Screening crystals that contain ruthenium by density of states near the Fermi level

Which of 10 crystals that contain ruthenium has a density of states near the Fermi level of 0.382 states/eV per atom, within 0.020 states/eV per atom? The density of states near the Fermi level is calculated for one candidate at a time with PBEsol in SIESTA. The calculations start from structures that had already been relaxed with r2SCAN. Known values of mean atomic mass for all candidates:

```
candidate	mean atomic mass (u)
NiRuGe4 (R-3m)	75.05
Ta2VRu2N5 (P-6m2)	68.50
RuRe3 (P2_1/m)	164.93
TiRuWC (P-6m2)	86.20
Al4CuRu (I422)	45.42
TiRuCN (R3m)	43.74
RuWO4 (Cmmm)	58.15
NiRu5 (P-6m2)	94.01
Sr2TiRuO6 (P4/mmm)	42.02
TiTaCo3Ru3 (P4mm)	88.60
```

Earlier calculations on crystals that contain ruthenium show mean atomic masses and densities of states near the Fermi level rising mostly together: a higher mean atomic mass tends to come with a higher density of states near the Fermi level. The search relies on this.

The first calculation, for TiTaCo3Ru3, gives a density of states near the Fermi level of 1.215 states/eV per atom.

The value is too high. Moving to a lower mean atomic mass, we take TiRuCN, whose mean atomic mass is 43.74 u, and obtain 0.640 states/eV per atom.

To bring the value down, the next choice has a lower mean atomic mass: Sr2TiRuO6, with 42.02 u, giving 0.385 states/eV per atom.

With this result, the crystal fits the target of 0.382 states/eV per atom, and no further candidates are needed. The search took three runs.